**Adjusting the product of resistivity and mean free path of NbN (NiAs type) by biaxial strain in the (0001) plane**

At which biaxial strain in the (0001) plane does NbN (NiAs type) have a product of resistivity and mean free path of 26.2 ×10⁻¹⁶ Ω m², within 0.2 ×10⁻¹⁶ Ω m²? Calculations with r2SCAN in the unnamed code provide the answer. It is worth keeping in mind that the runs are limited to a fixed set of settings, namely -2, -1, 0, +1 and +2 %.

Our first run is at 0 %. It gives 25.1 ×10⁻¹⁶ Ω m². We are below the target, and with only one run the way forward is not clear. At −2 % the value is 27.7 ×10⁻¹⁶ Ω m². The linear estimate from the last two runs is about −0.8 %. The nearest available setting is −1 %, and there the value is 26.3 ×10⁻¹⁶ Ω m². Since this lies within the tolerance, no further runs are needed. In total the search took three runs.